Screening crystals that contain magnesium by band gap

The aim is to find, among 12 crystals that contain magnesium, a crystal whose band gap comes to 1.29 eV within 0.09 eV. The band gap of one candidate at a time is calculated with optB86b-vdW in VASP. The geometries come from an earlier relaxation with PBEsol and were kept as they were for the present calculations.

The table below gives the mean atomic mass of each candidate, which was already known before the search began.

```
candidate    structure  mean atomic mass (u)
Mg2Cd2Te3Se         C2                    92
Mg2TiO4          P-3m1                    23
MgCo6Si4Ge2       P3m1                    49
Mg2SiSnN4           Pc                    31
Sr2MgMoO6         I4/m                    39
MgZnPb3Te5          Cm                   135
Mg2SnS3           Immm                    44
Mg3P2            Pn-3m                    27
MgSnP2           I-42d                    51
MgPbBi2         P4/mmm                   162
KLuMgH6           P3m1                    27
MgZnO2          Pmc2_1                    30
```

The choice of candidates followed a trend seen in earlier results for crystals that contain magnesium, where a higher mean atomic mass mostly comes with a smaller band gap. A first calculation, for MgZnO2, returns 2.15 eV. The result is too high. A crystal with a higher mean atomic mass is chosen next, namely MgSnP2, with 51 u, and the calculation gives 1.31 eV. With this the search ended, since this crystal meets the target of 1.29 eV, after two runs in total.